Finding the share of F replaced by H that gives CaF2 (fluorite) a chosen mean nearest-neighbour distance

This section finds the share of F replaced by H at which CaF2 (fluorite) has a mean nearest-neighbour distance of 2.3355 Å, within 0.0010 Å. The runs use TM in VASP. The calculations cover only the settings 0, 37.5, 50, 87.5 and 100 %.

The first setting is 100 %. It gives 2.3327 Å. The opening run used the extreme setting at one end. Its result was too low. So the search moves inward to 50 %. This gives 2.3490 Å. A linear estimate from the last two runs puts the target near 91 %. The closest available setting is 87.5 %, which gives 2.3354 Å. With this, the target is reached. Three runs were needed in total.